The target is a density of 9.544 g/cm³ for TiTaMoC3 (P3m1), with a tolerance of 0.006 g/cm³, and the setting to be varied is the strain along [0001] under uniaxial stress. The calculations are done with MACE-MPA-0 in MACE 0.3.16. For this question, the available settings are -3, -2, -1 and 0 %. Runs at any setting in between cannot be made.

The search begins at 0 %, where the result is 9.426 g/cm³.

Stretching a crystal usually lowers its density, as is known from physics. With the current value too low, this fixes the side on which the next setting lies, and -1 % was therefore run. Its result was 9.465 g/cm³.

The last two runs define a straight line that crosses the target at about -3.0 %. Of the available settings, -3 % is closest, and it yields 9.540 g/cm³.

This is close enough to the target to end the search, which took three runs in total.